Among 11 crystals of the Cu3Au type, one is to be found whose elastic constant C44 equals 22.8 GPa within a tolerance of 4.0 GPa. The candidates are calculated one after another, with PBEsol in SIESTA. The table below lists the volume per atom of the candidates, taken from earlier calculations.

| candidate | volume per atom (Å³) |
|---|---|
| GaRu3 | 13.682 |
| LiAu3 | 15.907 |
| La3Sn | 30.912 |
| La3Pb | 31.791 |
| YTl3 | 25.670 |
| MgAg3 | 17.018 |
| MgIn3 | 24.014 |
| Al3Ni | 13.715 |
| CuPt3 | 14.226 |
| AgMo3 | 15.428 |
| ScPt3 | 15.401 |

The selection is guided by earlier results for crystals of the Cu3Au type, in which a larger volume per atom mostly accompanies a lower elastic constant C44.

The first candidate chosen is CuPt3. Its elastic constant C44 is calculated as 113.0 GPa. A value above the target calls for a crystal with a larger volume per atom. The choice falls on YTl3 (25.670 Å³), which yields 24.0 GPa. This crystal meets the target within the tolerance, and no further candidates are examined after two runs.